The question is which of 11 crystals of two elements has a density of 4.245 g/cm³, within 0.200 g/cm³. The density is calculated with SevenNet-l3i5 in SevenNet, one candidate at a time. The mean atomic mass is available for all candidates. The table shows it.

| candidate | mean atomic mass (u) |
|---|---|
| MgNi (CsCl type) | 41.50 |
| SbTe (rock salt) | 124.68 |
| Nb2O5 (Cmmm) | 37.97 |
| GaPd3 (Cu3Au type) | 97.25 |
| La2O3 (P-3m1) | 65.16 |
| Na3Bi (P6_3/mmc) | 69.49 |
| HgTe (P3_121) | 164.09 |
| NbC (zinc blende) | 52.46 |
| SiGe3 (R3m) | 61.49 |
| Pd4S (P-42_1c) | 91.55 |
| NbCd (Pmma) | 102.66 |

For crystals of two elements, earlier results link the mean atomic mass to the density. A higher mean atomic mass mostly means a higher density. Candidates are chosen accordingly.

The first candidate is SbTe. Its density comes out as 6.508 g/cm³. Too high. The next pick is Pd4S, whose mean atomic mass is lower, at 91.55 u. It gives 9.919 g/cm³. The step to Pd4S went the wrong way. The mean atomic mass is therefore not the only factor. Since the value is too high, MgNi follows. Its mean atomic mass of 41.50 u is lower. The calculation gives 4.914 g/cm³. The last result is too high. A crystal with a lower mean atomic mass is next. This is Nb2O5, with a mean atomic mass of 37.97 u. It gives 4.367 g/cm³. The condition is fulfilled by this crystal. No further candidates are examined.